**Search over share of Ge replaced by Sn for a target lattice parameter a in Fe2SiGe (P-6m2)**

We looked for the share of Ge replaced by Sn at which Fe2SiGe (P-6m2) has a lattice parameter a of 5.076 Å, to within 0.008 Å, using PBEsol in VASP. Only the settings 0, 33.3, 66.7 and 100 % were available for the runs.

The first run, at 100 %, gave 5.102 Å.

After the first run at the end of the range gave too high a value, the only settings left were on one side of it. We ran 66.7 % next. The result was 5.082 Å.

That met the target: 66.7 %, with 5.082 Å, after two runs.